**How the share of Se replaced by S changes the lattice parameter a of HfTeSe (single layer)**

Which share of Se replaced by S gives HfTeSe (single layer) a lattice parameter a of 3.89 Å? We accept any result within 0.01 Å. To find out, we run PET-OMat-S calculations in UPET. Only the following settings can be chosen for a run: 0, 25, 50, 75 and 100 %.

The first run is at 50 %. It gives 3.85 Å.

We are too low. A single run cannot show the right direction. The second run, at 100 %, gives 3.81 Å.

That step took us away from the target. We turn around and try 25 %. We get 3.87 Å.

The last step went the right way. It did not go far enough. So we continue to 0 %, which gives 3.89 Å.

We have hit the target within the tolerance. The search is over.